### Targeting a specified density in LaYAl2O6 (I-42m) through control of biaxial strain in the (001) plane

The aim is to find the biaxial strain in the (001) plane at which the density of LaYAl2O6 (I-42m) reaches 5.98 g/cm³, within 0.01 g/cm³. This is determined by a series of PBE calculations in VASP 6.6.1. Calculations are available only at the following settings: -3, -2, -1 and 0 %.

The search begins at 0 %, where the result is 5.84 g/cm³.

The result up to this point is too low. Given that stretching a crystal usually lowers its density, the setting -2 % is examined next. It gives 5.98 g/cm³. This agrees with the target of 5.98 g/cm³ within the tolerance, and the search ends after two runs.